Hf2TiS6 (single layer): mean nearest-neighbour distance against biaxial strain in its plane

At which biaxial strain in its plane does the mean nearest-neighbour distance of Hf2TiS6 (single layer) reach 2.4986 Å, within 0.0010 Å? Calculations with PBE in CP2K answer this. The settings available for runs are -1.5, -0.75, 0, +0.75 and +1.5 %, and no others.

First run: at 0 %, the value is 2.4869 Å. The value so far is too low. We know that stretching a crystal usually moves its atoms apart. This points to +0.75 % as the next setting. It gives 2.4924 Å.

By a linear estimate, the target lies at about +1.60 %. The next run is at +1.5 %, the nearest available setting. It yields 2.4981 Å. The tolerance is met, so the search ends. It took three runs in total.